## Searching crystals of three elements for a wanted maximum zone-centre phonon frequency without LO shift

Among 13 crystals of three elements, we want one whose maximum zone-centre phonon frequency without LO shift comes to 397.80 cm⁻¹, within 20.00 cm⁻¹. The calculations use revPBE+D3(BJ) in VASP, one candidate at a time. Earlier calculations give us the mean nearest-neighbour distance of every candidate, listed here:

| candidate | mean nearest-neighbour distance (Å) |
|---|---|
| SiGeO4 (Cmmm) | 1.81 |
| BaCa3O (Pm-3m) | 2.86 |
| InCuO2 (P6_3/mmc) | 1.94 |
| GaInN2 (P-4m2) | 2.02 |
| Ca3PbO (Pm-3m) | 2.60 |
| Ca3GeO (Pm-3m) | 2.53 |
| GaInP2 (P-4m2) | 2.41 |
| Ca3SnO (Pm-3m) | 2.58 |
| Al2TeSe (R3m) | 2.54 |
| Al3Sb2As (Imm2) | 2.52 |
| In2TeSe (R3m) | 2.75 |
| MgSnN2 (R3m) | 2.04 |
| Li2BrCl (P3m1) | 2.36 |

For crystals of three elements, a larger mean nearest-neighbour distance mostly goes with a lower maximum zone-centre phonon frequency without LO shift, as earlier results show. That helps us decide which candidate to try. We start with BaCa3O. Its maximum zone-centre phonon frequency without LO shift comes out as 217.63 cm⁻¹. To bring the value up, we go to a crystal with a smaller mean nearest-neighbour distance: Ca3SnO, at 2.58 Å. This gives 309.40 cm⁻¹. A straight line through the last two results puts the target at a mean nearest-neighbour distance of about 2.31 Å. Of the crystals left, Li2BrCl comes nearest, with 2.36 Å, and it gives 395.43 cm⁻¹. We have found our crystal, so the search is finished.